For Zr2NiPtSi4 (Pm), we look for the biaxial strain in the (001) plane that gives a volume per atom of 15.406 Å³ (within 0.030 Å³). Calculations with PET-OMat-S in UPET will tell us. The available settings are -2, -1, 0, +1 and +2 %. No values in between can be computed here.

Run one, at -2 %, gives 15.006 Å³. We are too low at the moment. Recall that stretching a crystal usually gives it more volume. This points us to 0 %, which gives 15.272 Å³.

A linear estimate gives about +1.0 %. We pick +1 %, the closest available setting. The run gives 15.425 Å³. This is within the tolerance, and the search ends. In total we made three runs.